The task is to find, among 13 crystals of space group Cmmm, a crystal with a formation energy of −1.66 eV/atom, within 0.10 eV/atom. We calculate the formation energy for one candidate after another, with r2SCAN in VASP.

From earlier calculations, the mean nearest-neighbour distance of each candidate is already known. The values are listed below.

| candidate | mean nearest-neighbour distance (Å) |
|---|---|
| MgZn4CdO6 | 2.10 |
| VMoGe4 | 2.66 |
| HfNb2Pb3O9 | 2.19 |
| Ta3Nb | 2.86 |
| AlWO4 | 1.90 |
| NiCu9Pt2 | 2.52 |
| BaSr2Zr2SnO9 | 2.23 |
| Ba3HfSn2S9 | 2.69 |
| NbBiO4 | 2.04 |
| TaSbO5 | 1.90 |
| HfTa7N8 | 2.18 |
| BaCr3O4 | 2.10 |
| Ta2SiGe | 2.58 |

For crystals of space group Cmmm, earlier results suggest a simple trend: the mean nearest-neighbour distance and the formation energy tend to rise together, so a larger mean nearest-neighbour distance mostly means a higher formation energy. We let this trend guide the search.

The first candidate is HfTa7N8, and its formation energy comes out as −1.11 eV/atom. That lies above the target, so we look for a smaller mean nearest-neighbour distance. The choice is NbBiO4, whose mean nearest-neighbour distance is 2.04 Å, and the result is −2.18 eV/atom. That lies below the target, so we look for a larger mean nearest-neighbour distance. The choice is MgZn4CdO6, whose mean nearest-neighbour distance is 2.10 Å, and the result is −1.69 eV/atom. The result lies within the tolerance, which makes this the crystal sought. No further candidates need to be checked.